A maximum zone-centre phonon frequency without LO shift of 250 cm⁻¹, within 1 cm⁻¹, was sought for GaCuSe2 (I-42d) by varying the pressure. All runs were performed with r2SCAN in the unnamed code. Only the values 0, 1, 2, 3 and 4 GPa can be sampled in the calculations.

The first run, at 0 GPa, gave 245 cm⁻¹. With the first run placed at the end of the range and its value found to be too low, the settings on one side were excluded. The calculation at 2 GPa followed and gave 255 cm⁻¹.

A linear estimate from the last two runs places the target near 1.0 GPa. The run was made at 1 GPa, the closest setting available, and gave 250 cm⁻¹. This lies within the tolerance, and the search was ended after three runs.

The calculations described above are collected in the table that follows, in the order in which they were made.

```
pressure (GPa)  max. phonon at Γ, no LO shift (cm⁻¹)
0                                                245
2                                                255
1                                                250
```